Crystals that contain indium screened for a given minimum direct gap

This page records a search among 10 crystals that contain indium for a minimum direct gap of 1.319 eV, within 0.040 eV. Each candidate is calculated in turn with HSE06@PBE in GPAW. Prior to these calculations, the structures were relaxed with PBE+D3(BJ). For each candidate, the mean atomic mass is known beforehand. These values are listed here.

<table>
<tr><th>candidate</th><th>structure</th><th>mean atomic mass (u)</th></tr>
<tr><td>In2Se2S</td><td>Cm</td><td>83.93</td></tr>
<tr><td>Ga6In6TeSe9S2</td><td>P31m</td><td>83.74</td></tr>
<tr><td>LiInPCl</td><td>R3m</td><td>47.05</td></tr>
<tr><td>NbInP2Br2</td><td>Pm</td><td>71.58</td></tr>
<tr><td>In2PBr</td><td>Pmn2_1</td><td>85.13</td></tr>
<tr><td>Ga7InSe4S4</td><td>Cm</td><td>65.44</td></tr>
<tr><td>In4SeS3</td><td>P3m1</td><td>79.30</td></tr>
<tr><td>AlInO3</td><td>R3m</td><td>37.96</td></tr>
<tr><td>KYTaInO6</td><td>P4mm</td><td>51.98</td></tr>
<tr><td>GaInTeSe</td><td>R3m</td><td>97.78</td></tr>
</table>

Among crystals that contain indium, a higher mean atomic mass has mostly been found together with a smaller minimum direct gap in earlier results. The choice of the next candidate was guided by this. For LiInPCl, the first candidate, a minimum direct gap of 2.200 eV is calculated. With the result above the target, Ga7InSe4S4 is calculated next, as its mean atomic mass of 65.44 u is higher. This yields 1.836 eV. The linear estimate from the last two results is a mean atomic mass of about 91.56 u. The remaining candidate nearest to that is GaInTeSe, at 97.78 u, and it gave 0.861 eV. Fitting a straight line to the last two results gives a mean atomic mass of about 82.59 u. So Ga6In6TeSe9S2 is next, at 83.74 u. Its result is 1.245 eV. Following a straight line through the last two results, a mean atomic mass of about 81.03 u should fit. In4SeS3, with 79.30 u, is the nearest remaining and gives 1.353 eV. The search is complete at this point. The crystal sought is this one, found after five runs.